Search among 10 crystals of space group P3m1 that contain selenium for one with a minimum direct gap of 1.84 eV, with a tolerance of 0.05 eV. The minimum direct gap of each candidate is calculated in turn, with revTPSS in VASP. Earlier calculations already give the volume per atom of every candidate, listed below.

```
candidate  volume per atom (Å³)
MgPbTeSe                 35.033
Y2CdSe4                  33.823
Cd2SeS                   27.444
CdPbTeSe                 36.585
MgCdSe2                  27.837
Cd2TeSe                  32.100
HgPbTeSe                 37.209
ZnPbTeSe                 31.957
MgCdSeS                  26.067
MgZnSe2                  24.529
```

Among crystals of space group P3m1 that contain selenium, a larger volume per atom has mostly gone with a smaller minimum direct gap in earlier results, so the choice is made with that in mind.

A first calculation on CdPbTeSe returns 1.26 eV. Since this falls short, a candidate with a smaller volume per atom is chosen: ZnPbTeSe (31.957 Å³), which returns 1.22 eV. This goes the wrong way, with ZnPbTeSe further from the target than the previous candidate. More than volume per atom matters here, and the search carries on. With the value too low, Cd2SeS comes next for its smaller volume per atom of 27.444 Å³, and it gives 0.91 eV. So the rule of thumb fails for Cd2SeS, whose result moved away from the target. Other factors besides volume per atom are at work, and the search continues. With the value too low, MgZnSe2 comes next for its smaller volume per atom of 24.529 Å³, and it gives 1.87 eV. This is the crystal we were looking for, so the search stops here.